### A search of crystals that contain chlorine for a given density

Which of 12 crystals that contain chlorine reaches a density of 3.1 g/cm³, within 0.2 g/cm³? Candidates are calculated one after another with vdW-DF-C09 in SIESTA. Each candidate's mean atomic mass is known in advance:

```
candidate	mean atomic mass (u)
CsCl (rock salt)	84.2
ScNbP2Cl2 (Pm)	45.1
Sr4Cl7F (P-43m)	51.5
MgCd2Cl6 (P-31m)	51.3
Bi4SeS3Cl4 (Pm)	96.1
TlCdCl3 (cubic perovskite)	84.6
CaCl2 (R-3m)	37.0
NaCl (rock salt)	29.2
Ag4I2BrCl (I4mm)	100.1
Sr2ClF3 (Pn-3m)	44.6
MnCl2 (R-3m)	41.9
SrClF (P4/nmm)	47.4
```

For crystals that contain chlorine, earlier results link a higher mean atomic mass to a higher density in most cases. This trend guides which candidate comes next.

First run: Ag4I2BrCl, giving 6.2 g/cm³. MnCl2 follows, chosen for its lower mean atomic mass of 41.9 u. Result: 3.2 g/cm³. The target is met within the tolerance, and this crystal ends the search.